Target: an ionisation energy of 5.76 eV for ZrO2 (P4_2/nmc), within 0.01 eV. Setting varied: thickness of a film with (100) faces. Method: PBEsol in Quantum ESPRESSO 7.5. Values are available at 3.6, 7.2, 10.8 and 14.3 Å. Other settings have no entries.

At 10.8 Å, the first run gives 5.79 eV. This is too high. One run does not show which way to go, so a second run is made at 3.6 Å. It gives 6.14 eV. The last step went the wrong way. The next run is at 14.3 Å, on the other side. It gives 5.76 eV. That is within the tolerance. In total the search took three runs.